Searching crystals that contain gallium for a chosen minimum direct gap

Among 10 crystals that contain gallium, one with a minimum direct gap of 1.531 eV is sought. The tolerance is 0.060 eV. Calculations run one by one with SIESTA and LDA. The crystal structures had been relaxed beforehand with PBE+D3(BJ).

The following table lists each candidate with its mean atomic mass.

| candidate | structure | mean atomic mass (u) |
|---|---|---|
| Ga4TeSe3 | P3m1 | 80 |
| Ga2TeSe | P-3m1 | 87 |
| GaInSe2 | Cm | 86 |
| Ga8Se7S | Cm | 71 |
| GaAlN2 | P-6m2 | 31 |
| Ga4Se3S | P3m1 | 68 |
| Ga3AlN4 | Imm2 | 37 |
| Ga3Te2Se | Cm | 91 |
| GaIn3Se3S | Pm | 85 |
| Ga6TeSe3S2 | Cm | 71 |

The choice of candidate follows a rule for crystals that contain gallium. In earlier results, a higher mean atomic mass mostly came with a smaller minimum direct gap.

1. The calculation for Ga2TeSe comes first. Its minimum direct gap is 0.260 eV.
2. This is below the target. The next candidate should have a lower mean atomic mass. The choice is GaAlN2 (31 u), which gives 2.071 eV.
3. This is above the target. The next candidate should have a higher mean atomic mass. The choice is Ga3AlN4 (37 u), which gives 1.839 eV.
4. The value is too high. The search moves to a higher mean atomic mass. For Ga4Se3S, with 68 u, the result is 0.773 eV.

The search ends without a match. The results so far and the rule that guided the search place the wanted mean atomic mass between 37 u and 68 u. No untried candidate has a mean atomic mass in that range. The closest result was that of Ga3AlN4, at 1.839 eV.